**H2SeO3 (P1): minimum direct gap against pressure**

The task is to determine the pressure that brings the minimum direct gap of H2SeO3 (P1) to 7.19 eV, allowing a deviation of 0.01 eV. Each run is a GLLB-SC calculation in GPAW. All structures had been relaxed with r2SCAN+D3(BJ) before these calculations were made. Consider only 0, 2, 4 and 6 GPa, since runs at any other setting are not possible here.

Start with 0 GPa. The result is 7.29 eV. The first value is too high, and it was obtained at an end of the range. Only one direction is left. Setting 2 GPa gives 7.19 eV. This meets the target of 7.19 eV within the tolerance. The search ends after two runs.